### Tuning the density of states near the Fermi level of W (bcc) by varying the thickness of a film with (111) faces

At which thickness of a film with (111) faces does the density of states near the Fermi level of W (bcc) come to 0.84 states/eV per atom, within 0.06 states/eV per atom? This is found out here by a series of calculations with PBE, carried out in PySCF. The crystal structures used here had been relaxed beforehand with a different method, PBEsol. Calculations can be run only at the following settings: 3.6, 7.3, 10.9 and 14.6 Å.

The first run is made at 10.9 Å, and a value of 0.47 states/eV per atom is obtained.
The result is too low, but with only one run it is not known which way the setting should be changed. A second run is therefore made at 14.6 Å, and 0.43 states/eV per atom is obtained.
Since the last step went the wrong way, a setting on the other side is tried next: 3.6 Å. This gives 1.71 states/eV per atom.
The target is enclosed by the results at 3.6 Å and 10.9 Å. For this reason 7.3 Å, between them, is tried next. It gives 0.87 states/eV per atom.
With 0.87 states/eV per atom at 7.3 Å, the target of 0.84 states/eV per atom is met, after four runs in total.

A complete list of the runs, in the order in which they were made, is given below.

```
thickness (Å)  DOS within 0.2 eV of the Fermi level (states/eV per atom)
10.9                                                                0.47
14.6                                                                0.43
3.6                                                                 1.71
7.3                                                                 0.87
```